Target: lattice parameter a of 9.0929 Å for Sn3N4 (Fd-3m), within 0.0090 Å. Setting to vary: pressure. Calculations with PBE in VASP 6.6.1. Settings are limited to 0, 3, 6, 9 and 12 GPa. Other values cannot be run.

First run at 0 GPa: 9.1423 Å. 6 GPa is next, because pressure usually shortens the lattice parameters and the value so far is too high. It gives 9.0416 Å. From a straight line through the last two results: about 2.9 GPa. Nearest setting, 3 GPa, gives 9.0898 Å. Close enough to 9.0929 Å. Search done after three runs.